CdTe (wurtzite): finding the thickness of a film with (10-10) faces that gives a wanted band gap

We looked for the thickness of a film with (10-10) faces at which the band gap of CdTe (wurtzite) comes to 1.55 eV, allowing a tolerance of 0.03 eV. Each run used r2SCAN+D4 in VASP. The geometries used here come from an earlier relaxation with r2SCAN, not with the method that produced the tabulated values. Calculations are available only at the following settings: 4, 7.9, 11.9 and 15.9 Å.

The first run, at 7.9 Å, gives 1.80 eV.

That is too high, and one run alone does not show which way to move, so a second run was made at 15.9 Å. It gives 1.55 eV.

The search is finished: the result lies within the tolerance, reached in two runs.